Adjustment of share of I replaced by Br to reach the required electron affinity of GeI2 (single layer)

Calculations with r2SCAN in VASP were run to find the share of I replaced by Br that brought the electron affinity of GeI2 (single layer) to 3.88 eV within 0.02 eV. The geometries used were taken from prior relaxations with PBEsol. The available runs covered 0, 50, 75 and 100 %, and nothing in between or beyond.

The search started at 100 %, which gave 3.94 eV. The initial setting was at one end of the range, and the result was too high. All remaining candidates lay on one side of it. The next run used 75 % and gave 3.89 eV. That value lay within the tolerance, and the search was closed.